The question here is at which pressure the band gap of Sc2Al3B3N8 (Pm) reaches 3.44 eV, within 0.01 eV. I answer it with calculations using HSE06 in VASP. The structures used here come from earlier relaxations with r2SCAN. For reference, the settings that can be run are 0, 2, 4 and 8 GPa. Values in between cannot be computed directly.

At 0 GPa the result is 3.51 eV. The starting point was the extreme setting, and the value it produced was too high. Because no setting lies further out, the remaining candidates are all on one side. Running 2 GPa gives 3.49 eV. A linear estimate from the last two points puts the target near 7.0 GPa. I run at 8 GPa, the closest setting, and get 3.42 eV. The results at 2 GPa and 8 GPa bracket the target. A run at 4 GPa, between the two, gives 3.47 eV. No setting reaches the target of 3.44 eV within the tolerance. The neighbouring settings 4 GPa and 8 GPa give results on either side of it, but neither is close enough. The closest is 8 GPa, with 3.42 eV. A straight line between the two results reaches the target at about 6.4 GPa.